Target minimum direct gap for ZrHfSi2O8 (I-4m2): search over biaxial strain in the (001) plane

The search looks for the biaxial strain in the (001) plane that brings the minimum direct gap of ZrHfSi2O8 (I-4m2) to 5.293 eV within 0.020 eV, using LDA calculations in GPAW 26.7.0. Crystal structures come from a prior relaxation with PBEsol. The available settings are -4.5, -3, -1.5 and 0 %. Runs at other settings are not possible.

The first run, at 0 %, gives 5.112 eV. The first run was made at an end of the range, and its value falls short of the target. This leaves settings on one side only, and -3 %, run next, gives 5.447 eV. Drawing a straight line through the last two runs puts the target at about -1.6 %. The run at -1.5 %, nearest to it, gives 5.300 eV. With this result inside the tolerance, the search for 5.293 eV is complete.